At which pressure does the volume per atom of HfNi2Si2 (I4/mmm) hit 13.184 Å³, within 0.040 Å³? We find out by running PET-OMat-S calculations in UPET. For this study, runs are limited to 0, 3, 6 and 9 GPa, with nothing in between.

At 0 GPa, the first result is 13.531 Å³.
So far the result is too high. We know that pressure lowers the volume per atom, so that points to 6 GPa as the next setting. It gives 13.100 Å³.
With the target somewhere between 0 GPa and 6 GPa, we pick 3 GPa from that range. It comes out at 13.307 Å³.
No setting hits the target. The target of 13.184 Å³ falls between the results for 3 GPa and 6 GPa, but neither lands within the tolerance. The closest is 6 GPa, at 13.100 Å³. A straight line between the two puts the target at roughly 4.8 GPa.